Objective: find the pressure at which the lattice parameter c of AlCu2Ir (R3m) reaches 20.50 Å within 0.01 Å. Each run is a PBEsol calculation in VASP 6.6.1. Runs are available only at the following settings: 0, 2.5, 5 and 7.5 GPa.

Run 1, at 5 GPa: 20.58 Å. As pressure usually shortens the lattice parameters, a value that is too high indicates on which side to continue. The next run uses 7.5 GPa and yields 20.50 Å. The search is terminated: the tolerance is satisfied after two runs.